## Films with (010) faces: selection by ionisation energy

Among 14 films with (010) faces, one is sought whose ionisation energy lies within 0.1 eV of 7.1 eV. The ionisation energy is obtained candidate by candidate from HSE06@PBE calculations in GPAW. Before these calculations, the structures were relaxed with r2SCAN.

The band gap of each candidate is known from earlier calculations and is listed below.

```
candidate,crystal structure,film,band gap (eV)
TlAgTe(010),Pnma,9.7 Å,1.52
Cd3Se2S(010),Cmc2_1,3.7 Å,2.66
KClO3(010),P2_1/m,11.2 Å,6.90
Al2Ga2AsP3(010),Cm,9.8 Å,1.64
BeCd4Te3Se2(010),Cm,6.5 Å,2.34
Si3Ge(010),Pmc2_1,"13.4 Å, H-capped",1.32
Na5LiC6(010),Imm2,6.1 Å,4.59
Si3Sn(010),Fmm2,"4.8 Å, H-capped",1.66
NaHO(010),P2_1/m,15.2 Å,4.14
Ga3InAs2P2(010),Cm,6.0 Å,1.02
ZrGeO4(010),Cmmm,13.4 Å,3.11
AlGaO3(010),Cc,11.2 Å,4.89
AlGaS3(010),Cc,12.8 Å,3.21
CdP2(010),Pna2_1,8.2 Å,1.30
```

Within films with (010) faces, earlier work shows that a higher ionisation energy is mostly found together with a larger band gap, and candidates are chosen accordingly. Starting with Cd3Se2S(010), one obtains 6.3 eV. The value lies below the target, so AlGaS3(010), whose band gap of 3.21 eV is larger, is calculated next, giving 7.2 eV. As the value meets the target of 7.1 eV within the tolerance, the search ends with this crystal.